We want the biaxial strain in the (100) plane that brings the mean nearest-neighbour distance of PdSn4 (Ccce) to 2.804 Å. A deviation of up to 0.002 Å is accepted. The runs use PBE, in VASP 6.6.1. Bear in mind that the runs are limited to -2.25, -1.5, -0.75 and 0 %.

The first run is at 0 %. It gives 2.826 Å. So far the value is too high. Since stretching a crystal usually moves its atoms apart, the search moves to −1.5 %. The result is 2.809 Å. A straight line through the last two runs reaches the target at about −1.94 %. The nearest setting available is −2.25 %. It gives 2.800 Å. Settings −2.25 % and −1.5 % sit next to each other. Their results lie either side of 2.804 Å. Neither falls within the tolerance. The best available is −2.25 %, at 2.800 Å. Drawing a line between the two results gives about −1.92 %.